Among 11 gallium vacancies, the search is for a crystal with a defect formation energy of 2.27 eV, within 0.30 eV, and the candidates are taken one by one and calculated with SevenNet-0 using SevenNet. As a starting point, the table below collects the outward shift of the neighbours of each candidate, as obtained in earlier calculations.

| candidate | crystal structure | defect | mean outward shift of neighbours (Å) |
|---|---|---|---|
| ScAl2Ga3N6 | Cm | Ga vacancy (site 3 of 3), cell of 35 atoms | 0.19 |
| Ga2InN3 | P6_3mc | Ga vacancy (site 1 of 2), cell of 35 atoms | 0.37 |
| Ga2SbAs | R3m | Ga vacancy (next to 3 As and 1 Sb), cell of 27 atoms | -0.18 |
| Lu3GaO6 | R-3 | Ga vacancy (site 2 of 2), cell of 39 atoms | 0.16 |
| AlGa2As3 | Cm | Ga vacancy (site 2 of 4), cell of 23 atoms | -0.25 |
| Ga2CdO4 | spinel | Ga vacancy, cell of 27 atoms | 0.25 |
| GaF3 | R-3c | Ga vacancy, cell of 31 atoms | 0.01 |
| Ga2CdTe4 | I-4 | Ga vacancy (site 2 of 2), cell of 34 atoms | -0.59 |
| GaInO3 | R3c | Ga vacancy, cell of 39 atoms | 0.18 |
| GaInAsP | R3m | Ga vacancy, cell of 27 atoms | -0.29 |
| SrGa2 | P6/mmm | Ga vacancy, cell of 23 atoms | -0.13 |

Among gallium vacancies, a larger outward shift of the neighbours has mostly gone together with a higher defect formation energy in earlier results, which provides a guide for the search.

1. The first candidate is the Ga vacancy in Ga2CdO4, and its defect formation energy is calculated to be 8.46 eV.
2. The result lies above the target, so the next candidate should have a smaller outward shift of the neighbours. This is the Ga vacancy in GaInAsP, whose outward shift of the neighbours is -0.29 Å, and it yields 2.24 eV.

This crystal is therefore the one that was sought, and the search ends here.